## Finding the pressure at which Ag (R-3m) reaches a set density

Target: a density of 10.149 g/cm³, within 0.040 g/cm³, for Ag (R-3m). Setting varied: pressure. Method: MACE-MPA-0 in MACE 0.3.16. Calculations are available only at 0, 2, 4 and 8 GPa.

A first calculation at 0 GPa returns 9.937 g/cm³. The current value is too low, and pressure raises the density. This points to 4 GPa as the next setting. It gives 10.374 g/cm³. The linear estimate from the last two runs is about 1.9 GPa. The closest setting available is 2 GPa, which gives 10.169 g/cm³. This is within the tolerance, so the search ends.